## Setting the volume per atom of Ni4N (Pm-3m) through the biaxial strain in the (110) plane

At which biaxial strain in the (110) plane does the volume per atom of Ni4N (Pm-3m) reach 10.10 Å³, within 0.01 Å³? We answer this with MACE-MPA-0 calculations in MACE. Runs are possible only at -1, -0.5, 0, +0.5 and +1 %.

A first calculation at -1 % yields 9.93 Å³. The current result is too low. It is known that stretching a crystal usually gives it more volume. This points to 0 %, which gives 10.03 Å³.

Drawing a straight line through the last two results gives about +0.70 %. At +0.5 %, the nearest setting, the result is 10.08 Å³. The direction was right, the step too short. We continue to +1 % and get 10.13 Å³. No available setting meets the target. The results for the neighbouring settings +0.5 % and +1 % bracket 10.10 Å³, but both lie outside the tolerance. +0.5 % comes closest, at 10.08 Å³. Between the two, a straight line gives about +0.70 %.